## Matching a wanted change in volume per atom with one of the point defects in crystals that contain gallium

Here the search runs over crystals, not settings: 14 point defects in crystals that contain gallium, each calculated in turn with PBE+D3(BJ) in VASP, until one has a change in volume per atom of 1.80 % within 0.20 %. Here is the distance to the site's neighbours of each candidate, as found in earlier calculations.

```
candidate    crystal structure                                                                 defect  mean distance to neighbours (Å)
Ga4In4Se7S                P3m1                                                                 25% Zn                             2.41
GaTe                  P6_3/mmc                                             Si-doped, cell of 32 atoms                             2.59
Ga3InTe2Se2               P3m1                                                                 25% As                             2.46
GaInSe2                  P-6m2                                                                 25% Ge                             2.53
Ga3InTe4                  P3m1                                                                  25% P                             2.40
GaIn3Se4                  P3m1                                             Te-doped, cell of 32 atoms                             2.80
GaGeTe                    R-3m                                                               12.5% As                             2.45
Ga4Se3S                   P3m1                                                                16.7% I                             2.89
GaS                   P6_3/mmc  Ge-doped, −2.25% biaxial strain in the (0001) plane, cell of 32 atoms                             2.42
GaIn3Te4                  P3m1                                                               16.7% Cd                             2.81
Ga4TeSe3                  P3m1                                             Br-doped, cell of 32 atoms                             2.67
Ga3InSe3S                 P3m1                                                               16.7% Hg                             2.68
GaB3P2N2                    Cm                                              S-doped, cell of 32 atoms                             1.90
GaInTe2                  P-6m2                                             Pb-doped, cell of 32 atoms                             2.94
```

Earlier results for point defects in crystals that contain gallium show that those with a larger distance to the site's neighbours mostly have a larger change in volume per atom. We use this to guide the choice. The calculation for Si-doped GaTe, the first candidate, gives −0.53 %. This lies below the target. A crystal with a larger distance to the site's neighbours comes next, namely GaIn3Te4 with 16.7% Cd (2.81 Å), and the result is −1.93 %. The rule of thumb fails for GaIn3Te4 with 16.7% Cd: its result moved away from the target. The distance to the site's neighbours is not the whole story, so we go on. Since the value is too low, the next candidate has a larger distance to the site's neighbours: Pb-doped GaInTe2 with 2.94 Å, giving 1.95 %. So this is the crystal we wanted, found after three runs.